**Which biaxial strain in the (001) plane gives AlGaO3 (C2/m) the wanted band gap**

I looked for the biaxial strain in the (001) plane that brings the band gap of AlGaO3 (C2/m) to 3.38 eV, within 0.01 eV, using PBEsol in VASP and trying one setting after another. The settings open to us are -0.75, 0, +0.75 and +1.5 %, and no other values can be run.

The first run, at 0 %, gave 3.30 eV.

The value was too low. A single run says nothing about the direction, so the second run went to +1.5 %, where the result was 3.12 eV.

Drawing a straight line through the last two results puts the target at roughly −0.67 %. The closest setting I could use was −0.75 %, and there the result was 3.38 eV.

Since this lies within the tolerance, the search was complete after three runs.